Selecting from crystals that contain silver by effective electron mass

The effective electron mass is to be 0.181 mₑ, within 0.008 mₑ, for one of 14 crystals that contain silver. Candidates are calculated singly with HSE06, using VASP. From earlier calculations, the band gaps of the candidates are as follows.

| candidate | structure | band gap (eV) |
|---|---|---|
| GaAgHg2S4 | I-42m | 1.217 |
| CdAg2SnTe4 | I-42m | 0.614 |
| MgZnGaAgS4 | I-4 | 3.047 |
| Ag2HgSiTe3S | Cm | 1.117 |
| Cu2AgPSe4 | I-42m | 1.445 |
| Al2CuAgTe4 | I-42m | 1.468 |
| CdAg2I4 | I-42m | 2.950 |
| BeAg2SnS4 | I-4 | 2.179 |
| Al2Ag2SO3 | C2 | 2.195 |
| Cs2AgBiCl6 | Fm-3m | 2.941 |
| Al2Ag2S3O | C2 | 2.987 |
| AlGa3Ag4Te8 | C2 | 1.346 |
| GaCd2AgS4 | I-42m | 2.117 |
| Al2AgAsSe2 | I-4m2 | 1.888 |

In earlier results for crystals that contain silver, the band gap and effective electron mass mostly rise together, a larger band gap going with a larger effective electron mass. This shapes the choice.

Starting with Al2Ag2SO3, the calculated effective electron mass is 0.300 mₑ. Too high. We therefore take Ag2HgSiTe3S, whose band gap is smaller (1.117 eV), and obtain 0.148 mₑ. From the last two results, a straight line places the target at about 1.351 eV in band gap. We take AlGa3Ag4Te8 (1.346 eV) and obtain 0.110 mₑ. Against expectation, AlGa3Ag4Te8 moved away from the target. The band gap is therefore not decisive on its own. The search continues. Since the value falls short of the target, we choose a larger band gap: Al2AgAsSe2 (1.888 eV), which gives 0.185 mₑ. That is close enough to the target, so this crystal is the answer.